## Finding the share of Si replaced by Ge at which Si3N4 (Fd-3m) reaches a target mean nearest-neighbour distance

This search varies the share of Si replaced by Ge for Si3N4 (Fd-3m) until its mean nearest-neighbour distance comes within 0.004 Å of 1.824 Å. Each run uses PBE in GPAW 26.7.0. Runs are possible only at 0, 16.7, 66.7, 83.3 and 100 %.

At 100 %, the first result is 1.948 Å.
The opening run takes an extreme setting. Its value comes out too high, so only the settings on one side stay in play. Next is 83.3 %, which gives 1.930 Å.
The last step helped but did not go far enough. We push on to 16.7 %, which gives 1.833 Å.
The last step went the right way but not far enough, so the next run goes on to 0 %. It gives 1.822 Å.
The result is close enough to the target of 1.824 Å. The search stops here.

Here are the runs, listed in the order in which they were carried out.

| share replaced (%) | mean nearest-neighbour distance (Å) |
|---|---|
| 100 | 1.948 |
| 83.3 | 1.930 |
| 16.7 | 1.833 |
| 0 | 1.822 |